Our task is to find, among 9 crystals of space group Immm that contain boron, a crystal with a product of resistivity and mean free path of 9.744 ×10⁻¹⁶ Ω m², within 0.300 ×10⁻¹⁶ Ω m². Each candidate is calculated in turn with PBEsol, using VASP 6.6.1.

Before starting, we list the volume per atom of each candidate, which is known from earlier calculations.

```
candidate  volume per atom (Å³)
HfTaB4                     9.35
TiNbB4                     8.75
PdW2B2                    11.20
NbVB4                      8.46
HfNbB4                     9.39
ZrNbB4                     9.56
NiW2B2                    10.17
CoW2B2                    10.10
ScHfB4                     9.77
```

Since earlier results for crystals of space group Immm that contain boron mostly pair a larger volume per atom with a larger product of resistivity and mean free path, we can use the volume per atom to steer the search among these candidates. Our first choice is NbVB4, for which we obtain 7.068 ×10⁻¹⁶ Ω m². Since the value is too low, the search turns to a larger volume per atom, choosing HfTaB4 (9.35 Å³). It gives 9.233 ×10⁻¹⁶ Ω m². A straight line through the last two results puts the target at a volume per atom of about 9.56 Å³. Of the crystals left, ZrNbB4 comes nearest, with 9.56 Å³, and it gives 9.662 ×10⁻¹⁶ Ω m². The result lies close enough to the target of 9.744 ×10⁻¹⁶ Ω m², and this crystal is therefore the one sought.